The question is at which strain along [110] under uniaxial stress the density of ScAlGaN3 (I4mm) reaches 5.089 g/cm³, within 0.007 g/cm³. Calculations with PBE in VASP 6.6.1 answer it. The set of accessible settings is limited to -3, -1.5, 0, +1.5 and +3 %.

A first run at 0 % gives 5.055 g/cm³.
The current value is too low. It is known that stretching a crystal usually lowers its density. The next setting is chosen on that basis. The run uses -1.5 %. It gives 5.087 g/cm³.
The tolerance is met. The search concludes with two runs in total.